Using SevenNet-0 in SevenNet 0.13.0, we look for the biaxial strain in the (0001) plane at which Ga5Sb2As3 (R3m) reaches a mean nearest-neighbour distance of 2.527 Å, allowing 0.001 Å either way. The available settings are -1, -0.5, 0, +0.5 and +1 %, and no others can be run.

Our first run is at 0 %, with a result of 2.520 Å. Given that stretching a crystal usually moves its atoms apart, and with the last value too low, the search moves on to +1 %. That run gives 2.526 Å. That lands within the tolerance, so we are done after two runs.